The aim was to find the pressure at which the density of PtS (P4_2/mmc) reached 11.13 g/cm³ within 0.05 g/cm³. This was determined from r2SCAN calculations in VASP. The grid of settings comprised 0, 4, 8 and 16 GPa only.

Starting at 0 GPa, we obtained 10.10 g/cm³.

Because pressure raises the density, and the result up to that point was too low, 8 GPa was chosen next. It gave 10.64 g/cm³.

A straight line through the last two runs reached the target at about 15.3 GPa. The nearest available setting was 16 GPa, which gave 11.13 g/cm³.

This was within the tolerance, and the search ended.